At which pressure does the longitudinal speed of sound of GaSb (zinc blende) reach 4.12 km/s, within 0.01 km/s? To answer this, we ran PET-OMAD-S calculations in UPET. We only have calculations at 0, 1, 2, 3 and 4 GPa, so those are the settings to choose from.

At 0 GPa, the first result is 3.85 km/s. At the end of the range, the first run gave a value that is too low. That leaves settings on one side only. Next is 1 GPa, which gives 3.92 km/s.

A straight line through the last two runs reaches the target at about 3.9 GPa. The nearest available setting is 4 GPa, which gives 4.12 km/s. That counts as a match for the target, and the search ends here after three runs.